For ZnSe (zinc blende), the question is which pressure brings the mean nearest-neighbour distance to 2.4469 Å within 0.0010 Å. Calculations with PET-MAD-S 1.6 in UPET were used to find out. Because the available runs cover just 0, 0.5, 1 and 2 GPa, the question can only be answered to the resolution of these settings.

Starting at 0 GPa gives a value of 2.4532 Å. It is known that pressure usually brings the atoms closer together. As the result up to this point was too high, this pointed towards 0.5 GPa, which gave 2.4465 Å. This is close enough to 2.4469 Å to meet the tolerance, and so the search ended.